Here are 10 crystals that contain germanium. We want one whose formation energy comes to -1.705 eV/atom, within 0.070 eV/atom. Candidates are calculated one after another with vdW-DF-C09 in SIESTA 5.4.2.

Earlier calculations already give the volume per atom of each candidate. The table below lists them.

| candidate | structure | volume per atom (Å³) |
|---|---|---|
| TiGe4SnO12 | C2 | 13.2 |
| Ge3Pb5O8 | Imm2 | 17.8 |
| ScRuGe | P-62m | 16.0 |
| Zn2GeO4 | spinel | 10.5 |
| ScGe2SbTe5 | P3m1 | 29.0 |
| MnHg2Ge2 | Fmmm | 19.2 |
| Cu2GeSnO4 | P4mm | 13.3 |
| Si2Ge2SnC | P3m1 | 18.3 |
| Ti4Si3Ge | R3 | 15.3 |
| BaZrAl4Si2Ge2 | P2/m | 21.2 |

In earlier results for crystals that contain germanium, those with a larger volume per atom mostly had a higher formation energy. This rule shapes which candidate comes next.

First up is Si2Ge2SnC, with a result of 0.281 eV/atom.

This is above the target. A candidate with a smaller volume per atom should help, and Zn2GeO4 has one, at 10.5 Å³. Its result is -1.692 eV/atom.

This crystal is the one the search was looking for.